Which of these 11 crystals of space group P-62m has an effective hole mass of 1.101 mₑ, to within 0.050 mₑ? To find out, we calculate the effective hole mass for one candidate at a time, using PBEsol in the unnamed code. The following table gives one value per candidate: its band gap, as found in earlier calculations.

| candidate | band gap (eV) |
|---|---|
| Mg6SeS5 | 3.1 |
| Sc5GaN6 | 0.7 |
| BaCl2 | 4.4 |
| BaSr5O6 | 2.8 |
| SrLiP | 1.2 |
| ThNa2F6 | 6.7 |
| Mg6Se5S | 2.5 |
| CaLiP | 1.3 |
| Cs5AgTe3 | 1.0 |
| Ca6SeS5 | 2.3 |
| BaLiP | 0.7 |

When we choose among the candidates, a pattern from earlier results helps. In crystals of space group P-62m, those with a larger band gap mostly also have a larger effective hole mass. First we take Sc5GaN6, for which the effective hole mass is 0.374 mₑ. Since the value is too low, a crystal with a larger band gap is chosen next. This is Mg6Se5S, with 2.5 eV, and it gives 0.431 mₑ. Too low. So the next pick has a larger band gap. BaCl2, with 4.4 eV, gives 1.086 mₑ. That is within the tolerance, which means we have found the crystal we wanted.